Target: a change in volume per atom of -3.05 % ± 0.40 % for Zr2TiGeO8 (Cm). Runs with PET-MAD-S 1.6 in UPET vary the pressure until the target is met. Runs are possible only at 5, 10, 15 and 20 GPa.

At 15 GPa, the first result is -8.12 %. That is too low. One run does not show which way to go, so a second run follows at 10 GPa. It gives -5.67 %. A linear estimate places the target at about 4.7 GPa. Since 5 GPa is the nearest available setting, the next run uses it and gives -3.01 %. This meets the target: at 5 GPa, the value is -3.01 %, after three runs.

This table collects the runs described above and keeps their original order.

\begin{tabular}{lr}
\hline
pressure (GPa) & change in volume (\%) \\
\hline
15 & -8.12 \\
10 & -5.67 \\
5 & -3.01 \\
\hline
\end{tabular}